Using vdW-DF-cx in SIESTA, the pressure is varied until the volume per atom of LuScSi2O7 (C2) lies within 0.1 Å³ of 11.4 Å³. Runs are possible at 0, 2, 4 and 8 GPa only, so the answer has to be one of these settings.

Starting at 0 GPa, the calculation gives 12.0 Å³. So far the result is too high, and because pressure lowers the volume per atom, the search moves to 4 GPa. There the calculation gives 11.7 Å³.

Drawing a straight line through the last two results puts the target at about 8.0 GPa. Of the available settings, 8 GPa is nearest, and it gives 11.4 Å³. With this value inside the tolerance, the search stops after three runs.